Problem: which of 10 crystals of two elements has a band gap of 1.227 eV, within 0.100 eV? The band gap is calculated with HSEsol in the unnamed plane-wave code, one candidate at a time. The crystal structures were relaxed beforehand with another method, PBEsol. Known in advance is the mean atomic mass of every candidate:

<table>
<tr><th>candidate</th><th>structure</th><th>mean atomic mass (u)</th></tr>
<tr><td>TiO2</td><td>P4_2/mnm</td><td>27</td></tr>
<tr><td>Nb7V</td><td>I4/mmm</td><td>88</td></tr>
<tr><td>Sn3N4</td><td>P6_3/m</td><td>59</td></tr>
<tr><td>GaSb</td><td>zinc blende</td><td>96</td></tr>
<tr><td>In5Sn</td><td>R32</td><td>115</td></tr>
<tr><td>V8Cr</td><td>I4/mmm</td><td>51</td></tr>
<tr><td>NiSb</td><td>NiAs type</td><td>90</td></tr>
<tr><td>Cu2O</td><td>Pn-3m</td><td>48</td></tr>
<tr><td>ZrO2</td><td>Pbca</td><td>41</td></tr>
<tr><td>Cs2O</td><td>Pnnm</td><td>94</td></tr>
</table>

Since earlier results for crystals of two elements mostly pair a higher mean atomic mass with a smaller band gap, this trend directs the search. Starting with ZrO2, the result is 5.409 eV. Too high. Next is In5Sn, chosen for its higher mean atomic mass of 115 u, and it gives 0.000 eV. A straight line through the last two results puts the target at a mean atomic mass of about 98 u. Of the crystals left, GaSb comes nearest (96 u) and gives 0.763 eV. Drawing a straight line through the last two results gives a mean atomic mass of about 84 u for the target. Next, then, is Nb7V (88 u), with 0.000 eV. The result for Nb7V moved away from the target, against the rule of thumb, so mean atomic mass is not all that counts. The search continues. Since the value is too low, the search moves to a lower mean atomic mass. The choice is Sn3N4 (59 u), which gives 1.296 eV. Since this result meets the target within the tolerance, this crystal is the answer.